Using VASP 6.6.1 at the PBEsol level, we search for the pressure at which the volume per atom of TaNbV2Si4 (Pmmm) equals 14.1 Å³ within 0.1 Å³. The available runs are restricted to settings of 0, 4, 8 and 16 GPa.

The first run, at 8 GPa, gives 13.5 Å³. The current value is too low. As pressure lowers the volume per atom, the appropriate next setting is 4 GPa, for which the calculation returned 13.8 Å³. The straight line through the preceding two runs meets the target at roughly 0.0 GPa. At the nearest available setting, 0 GPa, the result is 14.1 Å³. This meets the target: at 0 GPa, the value is 14.1 Å³, after three runs in total.